In this exercise I search 10 crystals that contain mercury for an effective electron mass of 0.05 mₑ, within 0.01 mₑ, calculating one candidate at a time with PBEsol in SIESTA 5.4.2. The table below lists the band gap of each candidate, taken from earlier calculations.

| candidate | structure | band gap (eV) |
|---|---|---|
| Cs4ZnHgCl8 | Pm | 3.195 |
| Cd4HgS5 | R3m | 0.725 |
| RbKHg2F6 | P4/mmm | 0.875 |
| Mg2HgSe2S | Cmc2_1 | 1.610 |
| Mg2ZnHg3O6 | C2/m | 1.418 |
| MgZn2HgS4 | P3m1 | 1.123 |
| CdHgSn2Te4 | Cm | 0.430 |
| Zn2Cd2HgSe5 | Cm | 0.421 |
| Zn3Hg3Se2S4 | P3m1 | 0.375 |
| Ag6HgCl8 | Fm-3m | 1.009 |

Earlier results for crystals that contain mercury show that those with a larger band gap mostly have a larger effective electron mass. I use this to choose the next candidate.

I begin the search with Mg2ZnHg3O6 and obtain 0.40 mₑ.

Since the value is too high, I move to Zn3Hg3Se2S4, whose band gap is smaller at 0.375 eV. The result is 0.05 mₑ.

This is the crystal I was looking for, so the search ends after two runs.